## Crystals that contain antimony: identification of a crystal with a specified density

Target: a density of 7.24 g/cm³ within 0.10 g/cm³, among 12 crystals that contain antimony. Each candidate was calculated individually with PBE+D4 using CP2K 2026.2.

The candidates and their known values of mean atomic mass are given in the table below.

```
candidate,structure,mean atomic mass (u)
Al4Sb2AsP,Pm,57
GaInSb2,P3m1,107
Al2SbP,P-4m2,52
Al3SbAs2,Cm,59
BiSbTe3,P2/m,143
Sb2Te2O,P4/nmm,103
GaInSbAs,Pmm2,95
Al2SbP,Pmn2_1,52
LaSb,rock salt,130
Al6Sb2As3P,Cm,55
In3SbAs2,I-4m2,103
AlGa3In2Sb6,P31m,100
```

The choice of candidates relied on earlier results for crystals that contain antimony, in which the density is mostly higher where the mean atomic mass is higher.

First, Al4Sb2AsP was calculated. The result is 3.79 g/cm³. To raise the result, a candidate with a higher mean atomic mass was selected: BiSbTe3, with 143 u. It gives 7.18 g/cm³. This crystal meets the criterion, and the search stops here.